## NbWS4 (sheet): adjusting share of S replaced by P to reach a given density of states near the Fermi level

The question is which share of S replaced by P gives NbWS4 (sheet) a density of states near the Fermi level of 0.49 states/eV per atom, allowing a deviation of 0.01 states/eV per atom. I answer it with VASP, at the PBE level. The structures used here had been relaxed beforehand with PBEsol, not with the method of the calculations themselves. Calculations can be done at 0, 4.17, 6.25 and 12.5 % and at no other settings.

The run at 4.17 % comes first and gives 0.47 states/eV per atom. That is too low, and one run does not show which way to go, so I make a second run at 12.5 %. It gives 0.54 states/eV per atom. A straight line through the last two runs reaches the target at about 6.5 %. The nearest setting available is 6.25 %, which gives 0.50 states/eV per atom. With this value inside the tolerance, the search is complete after three runs.